Finding a match for a specified density among crystals that contain tungsten

The goal was to identify which of 14 crystals that contain tungsten has a density of 5.408 g/cm³ to within 0.200 g/cm³. For this purpose, the density was calculated with SevenNet-0+D3(BJ) in SevenNet 0.13.0, one candidate after another. The table below gives the known mean atomic mass for every candidate.

\begin{tabular}{lrr}
\hline
candidate & structure & mean atomic mass (u) \\
\hline
W2TeSe2S & P3m1 & 114.21 \\
WMoSeS3 & Cm & 75.82 \\
HfWSi2O8 & Imm2 & 45.54 \\
WSeS & P-3m1 & 98.29 \\
W2Te3Se & P-3m1 & 138.24 \\
TiWO5 & I4mm & 44.53 \\
WO3 & Cmcm & 57.96 \\
WTeS & R3m & 114.50 \\
W2MoS6 & Cm & 72.89 \\
WMo3Se2S6 & Imm2 & 68.50 \\
WTeSe & P-3m1 & 130.14 \\
ZrCuWO6 & P4\_2nm & 48.29 \\
W3MoS8 & P-6m2 & 75.33 \\
WSeS & Cm & 98.29 \\
\hline
\end{tabular}

Among crystals that contain tungsten, earlier results indicate that a higher mean atomic mass is mostly accompanied by a higher density. This relation was used to select the next candidate.

The search started with WSeS (P-3m1), whose density comes out as 8.664 g/cm³. As the value lies above the target, the search continued with HfWSi2O8, which has a lower mean atomic mass of 45.54 u and gives 7.475 g/cm³. The value exceeds the target, and we therefore selected TiWO5, whose mean atomic mass of 44.53 u is lower. Its calculation gives 4.171 g/cm³. With the aim of reaching 5.408 g/cm³, the search was guided by a rule that, together with the values computed so far, narrows the mean atomic mass of the wanted crystal to between 44.53 u and 45.54 u. Since no candidate left untried has a mean atomic mass in this window, the search stops at this point. In three runs, the nearest value was 4.171 g/cm³, found for TiWO5.